# Volume per atom of GaAlN2 (P3m1) as a function of strain along [1-100] under uniaxial stress

Calculations with LAK in VASP 6.6.1 were used to find the strain along [1-100] under uniaxial stress giving GaAlN2 (P3m1) a volume per atom of 11.111 Å³, within 0.005 Å³. Only the settings -1.5, -1, -0.5 and 0 % were available for the runs.

The search began at -1.5 %, which gave 11.047 Å³. With the value so far too low, the search moved to the side indicated by the physics, because stretching a crystal usually gives it more volume. The run at -1 % gave 11.081 Å³. From the last two runs, a linear estimate pointed to about -0.56 %. At -0.5 %, the nearest setting available, the result was 11.113 Å³. This was within the tolerance, and the search ended after three runs.